### Finding a crystal among crystals that contain niobium that has the wanted density of states near the Fermi level

Which of these 13 crystals that contain niobium has a density of states near the Fermi level of 0.44 states/eV per atom, within 0.03 states/eV per atom? The density of states near the Fermi level is calculated with r2SCAN+D3(BJ) in the unnamed plane-wave code, one candidate at a time. Earlier calculations have already provided the mean nearest-neighbour distance for all candidates. They are:

```
candidate         mean nearest-neighbour distance (Å)
NbSe2 (P6_3/mmc)                               2.5980
NbAlRhRu (P4mm)                                2.6037
NbPtSe3S (P3m1)                                2.5149
HfTaNbC3 (Imm2)                                2.2409
NbSnS4 (P-6m2)                                 2.5355
Nb3SeS5 (R3)                                   2.4802
NbMo3C2N2 (P3m1)                               2.1625
Nb2CuRu (Cmmm)                                 2.7380
NbSnSe2S2 (P3m1)                               2.5674
NbTe2 (P6_3/mmc)                               2.7972
NbCuRhRu (P4mm)                                2.6120
HfNb3N4 (I4/mmm)                               2.2097
NbW2S6 (Cm)                                    2.4090
```

The choice is guided by earlier results for crystals that contain niobium, where the density of states near the Fermi level is mostly higher when the mean nearest-neighbour distance is larger.

The first candidate is NbMo3C2N2, with a density of states near the Fermi level of 0.27 states/eV per atom. Too low. We move to a larger mean nearest-neighbour distance and try HfTaNbC3 (2.2409 Å), which gives 0.28 states/eV per atom. The result is below the target, so the next candidate should have a larger mean nearest-neighbour distance. NbW2S6, with 2.4090 Å, comes out at 0.30 states/eV per atom. Since that is too low, we pick NbPtSe3S, whose mean nearest-neighbour distance is larger at 2.5149 Å. Its result is 0.41 states/eV per atom. This is the crystal the search was after, found after four runs.